Among 14 crystals that contain indium, a crystal with a minimum direct gap of 0.415 eV, within 0.100 eV, was sought. The minimum direct gap was calculated for one candidate at a time with PBEsol in the unnamed plane-wave code. Values of the mean nearest-neighbour distance from earlier calculations are collected below for all candidates.

| candidate | structure | mean nearest-neighbour distance (Å) |
|---|---|---|
| LiInS2 | I-42d | 2.4291 |
| Al3GaIn2As6 | P3m1 | 2.4835 |
| Ga2In2AsP3 | Cm | 2.4173 |
| AlIn2SbP2 | P3m1 | 2.5009 |
| TaInO4 | I4_1/amd | 2.0042 |
| Ga5InN6 | R3 | 1.9614 |
| Sc2GaIn2N5 | R-3m | 2.2357 |
| Sc2AlInO6 | R3 | 1.9783 |
| ScInN2 | Pmn2_1 | 2.1018 |
| YInAsN | P3m1 | 2.3089 |
| Ga3In2P5 | I-4m2 | 2.4039 |
| InAgS2 | Pna2_1 | 2.4794 |
| MgInAgSe3 | Cm | 2.5675 |
| MgAlInO4 | R3m | 1.9438 |

Among crystals that contain indium, a larger mean nearest-neighbour distance has mostly gone with a smaller minimum direct gap in earlier results, and the selection was made accordingly.

Starting with Ga5InN6, the minimum direct gap comes out as 1.345 eV. The result is too high. The next candidate, ScInN2, has a larger mean nearest-neighbour distance (2.1018 Å) and gives 1.602 eV. Against the rule of thumb, ScInN2 lies further from the target. Other factors than the mean nearest-neighbour distance evidently matter. The search continues. To lower the result, a candidate with a larger mean nearest-neighbour distance was selected: YInAsN, with 2.3089 Å. It gives 0.750 eV. The linear estimate from the last two results is a mean nearest-neighbour distance of about 2.3903 Å. The closest remaining candidate is Ga3In2P5, with 2.4039 Å, and it yields 1.036 eV. The result for Ga3In2P5 moved away from the target, contrary to the rule of thumb, so the mean nearest-neighbour distance alone does not determine the outcome. The search was continued. To lower the result, a candidate with a larger mean nearest-neighbour distance was selected: AlIn2SbP2, with 2.5009 Å. It gives 0.185 eV. A straight line through the last two results puts the target at a mean nearest-neighbour distance of about 2.4747 Å. Of the remaining candidates, InAgS2 (2.4794 Å) comes nearest and gives 0.391 eV. This crystal is the one sought, and the search ends after six runs.